The question considered here is at which share of Gd replaced by In the net spin moment per atom of GdScO3 (P-3m1) reaches 0.34 μB, to within 0.05 μB. It is answered by calculations with B3LYP in the unnamed code. The crystal structures had previously been relaxed with PBE, and these calculations were made on the relaxed structures. It should be understood that results can be obtained solely at 0, 25, 50 and 75 %.

The search begins at 0 %, where the value obtained is 1.40 μB.
The next run uses 25 % and gives 1.05 μB. It was chosen because the first run, at a setting at one end of the range, had given a value that was too high, which left only settings on one side.
A linear estimate from the last two results places the target near 76 %. The run is therefore made at 75 %, the closest setting available, and yields 0.35 μB.
The deviation from the target is within the tolerance, and the search ends here.